Matching a desired volume per atom within a set of crystals that contain scandium

Our question is which of 13 crystals that contain scandium has a volume per atom equal to 20.3 Å³, within a tolerance of 0.8 Å³. We answer it by calculating one candidate at a time, with PBEsol in VASP. To guide the search we use the mean atomic mass, which is known for each candidate and shown in the following table.

| candidate | structure | mean atomic mass (u) |
|---|---|---|
| Sc2C | P-3m1 | 34 |
| ScAlSb2 | P3m1 | 79 |
| ScAuTe2 | R-3m | 124 |
| Sc2TaNbRu4 | P4/mmm | 96 |
| Y3Sc3FeP2 | Amm2 | 58 |
| ScGa2BiO6 | R3 | 49 |
| NaScHf2O6 | Pmm2 | 52 |
| ScIn3O6 | R3 | 49 |
| Sc4ZrHfO10 | Amm2 | 38 |
| Sc2Ga3InN6 | R3 | 41 |
| Sc2TlAs2P | P-6m2 | 79 |
| LaScSe3 | Pnma | 84 |
| Sc2ZnAl | P4/mmm | 46 |

Earlier results for crystals that contain scandium show that those with a higher mean atomic mass mostly have a larger volume per atom. We use this trend to guide our choice. Our starting candidate is ScAuTe2, whose volume per atom is found to be 31.4 Å³. Since the value is too high, the next candidate should have a lower mean atomic mass. We take LaScSe3 (84 u) and find 24.9 Å³. If we draw a straight line through the last two results, we expect the target near a mean atomic mass of 56 u. The closest remaining crystal is Y3Sc3FeP2 (58 u), which yields 20.2 Å³. This crystal meets the target within the tolerance, which concludes the search.